This search looks for the pressure at which Sb (R-3m) has a maximum zone-centre phonon frequency without LO shift of 137 cm⁻¹, within 2 cm⁻¹. Each run uses PBE in SIESTA 5.4.2. Runs are available only at 0, 2, 4, 6 and 8 GPa.

The search starts at 0 GPa. The result is 149 cm⁻¹. The starting setting was the most extreme one available. Its value exceeded the target. Settings on the far side do not exist, so the search moved the other way. With 2 GPa, the value is 142 cm⁻¹. From a straight line through the last two runs, the target lies at about 3.4 GPa. At 4 GPa, the nearest setting, the result is 136 cm⁻¹. No further runs are needed. The tolerance is met.